Which of the films with (010) faces that contain silicon has the wanted ionisation energy

Below, 16 films with (010) faces that contain silicon are examined one at a time until one has an ionisation energy within 0.1 eV of 3.7 eV. Each ionisation energy is calculated with PBEsol in VASP.

Earlier calculations provide the mean nearest-neighbour distance for all candidates. They are collected here.

| candidate | crystal structure | film | mean nearest-neighbour distance (Å) |
|---|---|---|---|
| Zr3Si3Br2N6F4(010) | – | 7 Å, Br at the surface | 1.817 |
| Si4GeC3(010) | Cm | 8.0 Å | 1.917 |
| Si2GeSnC2(010) | Cm | 6.9 Å | 1.968 |
| Si2GeN4(010) | P2_1/m | 4.4 Å | 1.700 |
| Al2SiGeO7(010) | Cm | 7.8 Å | 1.722 |
| SiGeN2O(010) | Cm | 7.5 Å | 1.690 |
| MgSiN2(010) | Pna2_1 | 6.5 Å | 1.774 |
| Li4SiGeO6(010) | Cm | 14.2 Å | 1.749 |
| Ca2Si2As3Br3(010) | Cm | 6.2 Å | 2.497 |
| TiSiO4(010) | Cmmm | 12.6 Å | 1.807 |
| Cu2SiSeS2(010) | Imm2 | 16.5 Å | 2.186 |
| Zr3Si3N6Cl2F4(010) | – | 7 Å, Cl at the surface | 1.797 |
| CaMgSi(010) | Pnma | 6.6 Å | 2.764 |
| Sc2TiSiO7(010) | Cm | 13.0 Å | 1.777 |
| HfSiO4(010) | Cmmm | 9.8 Å | 1.853 |
| SiO2(010) | Pna2_1 | 14.1 Å | 1.603 |

Among films with (010) faces that contain silicon, a larger mean nearest-neighbour distance has mostly gone with a lower ionisation energy in earlier results. We use this to pick the next candidate. The search begins with HfSiO4(010), and the result is 6.8 eV. Since the result exceeds the target, the next choice is CaMgSi(010), whose mean nearest-neighbour distance of 2.764 Å is larger. It yields 3.7 eV. This crystal is the one the search was for. It took two runs to find it.